SiGeO4 (Cmmm) and the biaxial strain in the (001) plane needed for a target in-plane stress

To find where the in-plane stress of SiGeO4 (Cmmm) comes to 3.8 GPa, within 0.9 GPa, we vary the biaxial strain in the (001) plane and calculate each setting with PBEsol in VASP. We can compute the crystal only at -2, -1, +1 and +2 %.

At −2 %, the calculation returns −10.0 GPa.

The value so far is too low. Since more stretching needs more tensile stress, the next run moves to +1 %, which gives 4.2 GPa.

This result lies close enough to the target of 3.8 GPa, and the search ends after two runs.

Interpolating between the runs, exactly 3.8 GPa would fall at about +0.92 %.